Among 13 crystals of four elements, one with a shear modulus of 65 GPa (tolerance 3 GPa) is wanted. Candidates are calculated singly with SevenNet-l3i5 in SevenNet 0.13.0. For each candidate, the formation energy is already known from previous calculations:

| candidate | structure | formation energy (eV/atom) |
|---|---|---|
| HfSiSn2O8 | Immm | -2.2504 |
| Y2ScGaN4 | I4/mmm | -1.2120 |
| Li4In2SnPb | R-3m | -0.3037 |
| ZrHfTi2Si4 | Pm | -0.8060 |
| HfZn2SiO6 | R3 | -2.3121 |
| Ni3CuAg2Sn2 | Pmm2 | -0.0688 |
| Sr3ZrNb2O9 | P-3m1 | -2.8863 |
| Ti2NbP2C | P3m1 | -0.9896 |
| PdPt3Si2Ge2 | Pm | -0.5866 |
| Zn2Cd2SeS3 | Cm | -0.6879 |
| CsLiTa2O6 | P4/mmm | -2.4561 |
| Ba2TiTaO6 | P4/mmm | -3.0126 |
| SrZr2SnO6 | Pmm2 | -2.8004 |

Among crystals of four elements, a higher formation energy has mostly gone with a lower shear modulus in earlier results. The search uses this to pick candidates. Starting with SrZr2SnO6, we obtain a shear modulus of 44 GPa. The result is below the target. We move to a lower formation energy and try Ba2TiTaO6 (-3.0126 eV/atom), which gives 89 GPa. The last two results, on a straight line, reach the target at a formation energy of about -2.8994 eV/atom. We take Sr3ZrNb2O9 (-2.8863 eV/atom), the nearest remaining, and get 65 GPa. It is the crystal that was looked for, found after three runs.